**Search among crystals that contain tellurium for a specified band gap**

This search concerns 11 crystals that contain tellurium, of which one with a band gap within 0.1 eV of 0.8 eV is to be found. Each candidate is evaluated separately in VASP with r2SCAN. The geometries were taken from an earlier relaxation with LDA.

For guidance, the mean atomic mass of every candidate, known in advance, is tabulated below.

| candidate | structure | mean atomic mass (u) |
|---|---|---|
| Hg5Te2S3 | I4/mmm | 135.43 |
| Cd3HgTe3S | Ima2 | 119.08 |
| SnPb4Te2S3 | I4mm | 129.89 |
| Nb2Te | P-3m1 | 104.47 |
| WTeO6 | P4mm | 50.93 |
| Li4TeSeO6 | P1 | 27.53 |
| ScSbTe3 | C2 | 109.90 |
| Na2Ag2TeSe | P4mm | 78.05 |
| MnHg2Te3 | Cm | 139.82 |
| Cs4WTeO6 | P3 | 78.26 |
| Sb2Te | P-3m1 | 123.71 |

For crystals that contain tellurium, earlier results indicate that the band gap is mostly smaller where the mean atomic mass is higher. The candidates are chosen on this basis. Starting with Cs4WTeO6, a value of 2.7 eV was obtained. As the last result is too high, Hg5Te2S3, with a higher mean atomic mass (135.43 u), was calculated next and gave 0.0 eV. Joining the last two results by a straight line, the target corresponds to a mean atomic mass of approximately 118.49 u. The calculation for Cd3HgTe3S, the nearest remaining candidate at 119.08 u, gave 0.7 eV. The value falls within the tolerance, so the search was stopped at this crystal.